### Tuning the band gap of Ca2TaAlO6 (I4/m) by means of the strain along [100] under uniaxial stress

At what strain along [100] under uniaxial stress does the band gap of Ca2TaAlO6 (I4/m) reach 3.978 eV, to within 0.006 eV? This is answered with a series of LDA calculations in GPAW 26.7.0. The permitted settings are fixed at -3, -2, -1 and 0 %, and no other values can be requested.

A first calculation at 0 % returns 4.016 eV. The first run used a setting at the end of the available range, and its result was too high. Only settings on one side therefore remain, and the next to try is -2 %, which gives 3.981 eV. This lies within the tolerance, so the search ends.